This brief seeks the biaxial strain in the (001) plane that brings the density of ZrTa3C4 (C2/m) to 12.07 g/cm³ within 0.01 g/cm³, using r2SCAN in VASP 6.6.1. No settings other than -0.5, 0, +0.5 and +1 % are available for calculation.

First run: 12.16 g/cm³ at +0.5 %. Because stretching a crystal usually lowers its density, a value that is too high points towards +1 %. That setting yields 12.07 g/cm³. The search ends at +1 %: 12.07 g/cm³, within tolerance, after two runs.